**Biaxial strain in the plane normal to [001] required for a given width of the top valence band of ZnS (wurtzite)**

This section determines the biaxial strain in the plane normal to [001] required for ZnS (wurtzite) to reach a width of the top valence band of 2.31 eV within 0.01 eV. All runs were performed in the unnamed code at the LDA level. No settings other than 0, +0.6, +1.2, +1.8, +2.4 and +3 % are accessible in the calculations.

At 0 %, the first calculation yielded 2.37 eV. A value that was too high was obtained with the first run, which used an extreme setting. Settings on one side only are left to be tried. +1.2 % was run next and yielded 2.26 eV. A straight line through the last two runs reaches the target at about +0.65 %. The nearest available setting, +0.6 %, gave 2.31 eV. This is within the tolerance of the target, and the search was ended after three runs.

The sequence of runs is reproduced in the table that follows.

\begin{tabular}{lr}
\hline
strain (\%) & top valence band width (eV) \\
\hline
0 & 2.37 \\
1.2 & 2.26 \\
0.6 & 2.31 \\
\hline
\end{tabular}